The question addressed was which of 9 crystals of space group P4/mmm attains a volume per atom of 21.08 Å³, within 0.40 Å³. The volume per atom was calculated successively for single candidates, using vdW-DF-cx with VASP. Known values of the mean atomic mass for the candidates are listed as follows.

| candidate | mean atomic mass (u) |
|---|---|
| AlGaRu2 | 74.7 |
| NiCu | 61.1 |
| TaInPb2O6 | 80.6 |
| GaInSe2 | 85.6 |
| In2Ru | 110.2 |
| TaInGe2O6 | 53.7 |
| Al2NiRu | 53.4 |
| TaInSn2O6 | 62.9 |
| Hg2TeSe | 151.9 |

Among crystals of space group P4/mmm, a higher mean atomic mass has mostly been found together with a larger volume per atom in earlier results. The choice of the next candidate is guided by this. AlGaRu2 was calculated first, yielding a volume per atom of 13.35 Å³. The value falls short of the target. Accordingly, In2Ru, whose mean atomic mass is higher at 110.2 u, was calculated next and yielded 20.85 Å³. This crystal meets the tolerance and is recorded as the result of the search, which required two runs.